**Finding the pressure that gives YSc2N3 (P-3m1) a chosen volume per atom**

The task here is to find the pressure that brings the volume per atom of YSc2N3 (P-3m1) to 12.37 Å³, with a tolerance of 0.04 Å³. The answer comes from calculations with PBE using VASP. Calculations are available only at the following settings: 0, 3, 6 and 12 GPa.

At 12 GPa, the first calculation gives 11.87 Å³. The value so far is too low. Since pressure lowers the volume per atom, the next setting should lie on the side this indicates, so we try 3 GPa. It gives 12.39 Å³. The result lies within the tolerance, so no further runs are needed. Interpolated between the runs, the value would equal 12.37 Å³ at about 3.35 GPa.